### Matching a set Young's modulus among crystals that contain bismuth

This search goes through 14 crystals that contain bismuth, one at a time, until one shows a Young's modulus of 23.1 GPa within 4.0 GPa. Method: SevenNet-0 in SevenNet. Earlier calculations give the mean nearest-neighbour distance of every candidate:

| candidate | mean nearest-neighbour distance (Å) |
|---|---|
| LaGa2BiO6 (P-3m1) | 2.04 |
| In2Ag3BiO6 (C2/m) | 2.15 |
| MgHgBi (half-Heusler) | 3.04 |
| Li3LaBiP (P3m1) | 2.71 |
| CuBiTe2 (R-3m) | 2.93 |
| CoRuBi2O6 (P4/mmm) | 2.11 |
| Sr2Ca2Bi2O (Imm2) | 2.83 |
| LaLu2BiO6 (P-3m1) | 2.23 |
| LiMgBi (half-Heusler) | 2.86 |
| MgHgBi (P4/nmm) | 3.01 |
| RbLi2BiI6 (Fm-3m) | 3.38 |
| Li2Cu4BiAsO8 (P4mm) | 1.96 |
| Zr3Mn3Bi2 (R32) | 2.79 |
| Ba2Na4SrCaBi4 (C2/m) | 3.26 |

In crystals that contain bismuth, mean nearest-neighbour distance is a useful guide, since earlier results mostly pair a larger mean nearest-neighbour distance with a lower Young's modulus.

1. The search begins with Li2Cu4BiAsO8, whose Young's modulus is 46.0 GPa.
2. That is too high, so the next candidate should have a larger mean nearest-neighbour distance: LaLu2BiO6, with 2.23 Å, which gives 141.2 GPa.
3. LaLu2BiO6 breaks the rule of thumb: its result lies further from the target. The mean nearest-neighbour distance does not settle everything, and the search continues. Since the value is too high, Ba2Na4SrCaBi4 is tried next for its larger mean nearest-neighbour distance of 3.26 Å. It gives 25.3 GPa.

Found after three runs: this crystal is within the tolerance of the target value.